This memo sets out a search for the biaxial strain in the (010) plane giving TiWAs2 (Imm2) a strain normal to the plane of 0.44 % within 0.10 %, using PBEsol calculations in VASP. Runs are limited to -1, -0.5, +0.5 and +1 %, and no intermediate settings are available.

A first calculation at -1 % yields 1.05 %.

The value so far is too high. Since a crystal that is stretched in a plane usually gets thinner across it, the next setting is -0.5 %, on the side this indicates. It gives 0.49 %.

That lies within tolerance, and no further runs are needed.